# Matching a required volume per atom within crystals of space group P-6m2

The task is to identify which of 12 crystals of space group P-6m2 reaches a volume per atom of 16.022 Å³ within 0.700 Å³. Calculations with PBE+D3(BJ) in VASP treat one candidate at a time. For all candidates, the mean atomic mass is already available, as listed below.

\begin{tabular}{lr}
\hline
candidate & mean atomic mass (u) \\
\hline
IrWO4 & 73 \\
ScIn2BiP2 & 91 \\
VSbO4 & 39 \\
VSbSe4 & 81 \\
VSbS4 & 50 \\
VBiSe2O2 & 75 \\
InB7P8 & 27 \\
TaNbW2Se4S4 & 90 \\
ZrReSe4 & 99 \\
ReMoP2Br2 & 84 \\
TiReSe4 & 92 \\
GaInTeSe & 98 \\
\hline
\end{tabular}

The choice of candidates is guided by earlier results for crystals of space group P-6m2, in which a higher mean atomic mass mostly coincides with a larger volume per atom.

The calculation for IrWO4, taken first, yields 11.906 Å³.

Too low a value calls for a higher mean atomic mass, so TaNbW2Se4S4 (90 u) follows. It gives 19.252 Å³.

From a linear estimate, the target corresponds to a mean atomic mass of about 83 u. The search continues with ReMoP2Br2, whose mean atomic mass of 84 u is nearest, and obtains 17.902 Å³.

The last two results, joined by a straight line, point to a mean atomic mass of about 76 u. VBiSe2O2, with 75 u, is the closest remaining candidate and gives 16.509 Å³.

With this result the search for a crystal matching 16.022 Å³ is complete.